Tuning the band gap of CaLi4N2 (I4_1/amd) by biaxial strain in the (001) plane

I want the biaxial strain in the (001) plane at which the band gap of CaLi4N2 (I4_1/amd) reaches 1.459 eV, within 0.005 eV. I calculate it with PBE+D3(BJ) in SIESTA. Runs are possible at -2.4, -1.2, 0, +1.2 and +2.4 % only.

I start at 0 %. It gives 1.413 eV. That is below the target. I cannot yet tell the direction, so I run +2.4 % as well. Result: 1.351 eV. The last step moved away from the target. So I try −1.2 %, on the other side. Result: 1.438 eV. From a straight line through the last two runs: about −2.1 %. Next run at −2.4 %, the closest I can use. Result: 1.458 eV. This result is within the tolerance, so no further runs are needed.